The task is to find the pressure that brings the band gap of CO2 (P6_222) to 6.504 eV within 0.010 eV. To this end, calculations were performed with PBEsol in the unnamed plane-wave code. Calculations can be carried out only at the following settings: 0, 3, 6, 9 and 12 GPa.

The initial run was made at 9 GPa and produced 6.535 eV.

To determine the direction of change, given that the value is too high, a second run was made at 3 GPa. It produced 6.370 eV.

Since the target falls between the values obtained at 3 GPa and 9 GPa, an intermediate setting, 6 GPa, was chosen next. The result was 6.465 eV.

Between the neighbouring settings 6 GPa and 9 GPa the result passes the target of 6.504 eV, yet neither setting lies within the tolerance. The nearest result is that of 9 GPa, namely 6.535 eV. Interpolating linearly, the target would be reached at roughly 7.7 GPa.